Determination of the share of Si replaced by Ti at which SiO2 (P3_121) attains a target lattice parameter c

It was to be determined at which share of Si replaced by Ti the lattice parameter c of SiO2 (P3_121) comes to 6.25 Å within 0.04 Å. Calculations were performed with Quantum ESPRESSO at the PBEsol level. Only the settings 0, 33.3, 66.7 and 100 % can be used for the runs.

The search was started at 66.7 %. The result was 6.03 Å. With the value below the target and only one run available, a second point was required. At 100 %, 6.27 Å was obtained. This lies within the tolerance, and the search is ended. By interpolation between the runs, exactly 6.25 Å would be reached at about 97.2 %.